The density of In4As2PN (P-42m) is to be brought to 5.79 g/cm³, within 0.01 g/cm³. The required pressure is found by runs with PBEsol, done in Quantum ESPRESSO 7.5. Available settings: 0, 0.5, 1 and 2 GPa. No other settings can be run.

The search is started at 0 GPa. The result is 5.71 g/cm³. The present value is too low. The side to search is set by a known relation: pressure raises the density. Accordingly 0.5 GPa is used. It yields 5.75 g/cm³. A straight line through the last two results points to about 1.00 GPa. The closest available setting, 1 GPa, gives 5.79 g/cm³. This is within the tolerance, and the search ends.